Target shear modulus 39.0 GPa, tolerance 1.0 GPa, among 11 crystals that contain tin. Calculations one candidate at a time, PBEsol in VASP.

Known mean nearest-neighbour distance per candidate, taken from previous calculations:

| candidate | mean nearest-neighbour distance (Å) |
|---|---|
| La3Sn (Cu3Au type) | 3.4995 |
| NaSnAs (P6_3mc) | 2.8071 |
| GeSn (rock salt) | 2.8517 |
| Cd2SnPbP4 (I-4) | 2.5415 |
| SiSn3O8 (P2) | 1.9011 |
| SnP3 (R-3m) | 2.3400 |
| Zn2GeSn2O8 (C2/m) | 1.9461 |
| KSnP (P6_3mc) | 2.8096 |
| Au3Sn (I4/mmm) | 2.9541 |
| TiSnC2 (P-4m2) | 2.0791 |
| ZnSnAs2 (P-4m2) | 2.4919 |

Among crystals that contain tin, those with a larger mean nearest-neighbour distance have mostly had a lower shear modulus in earlier results. The choice follows this trend.

1. Starting with Cd2SnPbP4, the shear modulus comes out as 27.3 GPa.
2. A smaller mean nearest-neighbour distance should raise the result. Candidate SnP3 (2.3400 Å) gives 28.3 GPa.
3. Being below the target, this result points to a crystal with a smaller mean nearest-neighbour distance. TiSnC2, whose mean nearest-neighbour distance is 2.0791 Å, gives 53.1 GPa.

No crystal found. The results and the search rule place the mean nearest-neighbour distance of the wanted crystal between 2.0791 Å and 2.3400 Å. None of the remaining untried candidates lies in that interval. Nearest value: 28.3 GPa, for SnP3.